# Mg (hcp): search over biaxial strain in the (10-10) plane for a target volume per atom

Using PBE in SIESTA, I vary the biaxial strain in the (10-10) plane until the volume per atom of Mg (hcp) is 23.2 Å³ to within 0.1 Å³. For this, I am restricted to runs at -1.5, 0, +1.5 and +3 %.

At 0 % the result is 22.9 Å³.

So far the result is too low. I know that stretching a crystal usually gives it more volume, so the next setting to try was +1.5 %. It gave 23.2 Å³.

Good enough: the result is within tolerance, and I made two runs in total.